The task is to find, among 12 crystals that contain gallium, a crystal whose minimum direct gap is 1.08 eV within 0.10 eV. Each candidate is calculated in turn with PBE, using FLEUR MaX-R8.1.

Known values of the mean atomic mass for the candidates are listed here.

| candidate | mean atomic mass (u) |
|---|---|
| Sc3AlGa2N6 (P3m1) | 32.1 |
| Sr2GaSbO6 (P4/mmm) | 46.3 |
| GaP (wurtzite) | 50.3 |
| AlGaInN3 (Cm) | 42.3 |
| ScGaO3 (P6_3/mmc) | 32.5 |
| GaInO3 (R3c) | 46.5 |
| GaAl3N4 (Pm) | 25.8 |
| LaYGa2O6 (P4/mmm) | 46.3 |
| AlGa5As5P (P3m1) | 65.1 |
| GaAlSb2 (P-4m2) | 85.1 |
| GaCuPCl (I2_12_12_1) | 49.9 |
| GaIn2P3 (Imm2) | 65.4 |

Earlier results hold a useful trend for crystals that contain gallium. Their minimum direct gaps mostly fall as their mean atomic masses rise, so a higher mean atomic mass points to a smaller minimum direct gap, and this guides the choice.

We start with AlGaInN3 and obtain 1.26 eV.

Too high, so we move to a higher mean atomic mass. For Sr2GaSbO6, with 46.3 u, the result is 1.04 eV.

The match is within the tolerance, so the search over crystals is complete.